## Matching a target minimum direct gap within crystals of space group I4_1/amd

Aim: among 11 crystals of space group I4_1/amd, find one with a minimum direct gap of 3.42 eV, within 0.20 eV. Candidates are calculated one by one with SCAN+rVV10 in VASP 6.6.1.

Known mean atomic mass of the candidates:

```
candidate  mean atomic mass (u)
BiVO4                     53.99
ScVO4                     26.65
LaVO4                     42.31
MgHfN2                    57.70
LiInO2                    38.44
LiAlO2                    16.48
YVO4                      33.97
CaHfN2                    61.65
HfSiO4                    45.10
HfZnN2                    67.97
LiScO2                    20.97
```

For crystals of space group I4_1/amd, earlier results suggest that the minimum direct gap is mostly smaller where the mean atomic mass is higher, so the choice follows the mean atomic mass.

The first candidate, CaHfN2, gives 0.43 eV.

Since the result falls short of the target, the next candidate is chosen with a lower mean atomic mass. This is LiInO2, with a mean atomic mass of 38.44 u, and its calculation yields 3.21 eV.

The linear estimate from the last two results is a mean atomic mass of about 36.69 u. The closest remaining candidate is YVO4, at 33.97 u: 3.30 eV.

This is the crystal that was wanted, and the search ends.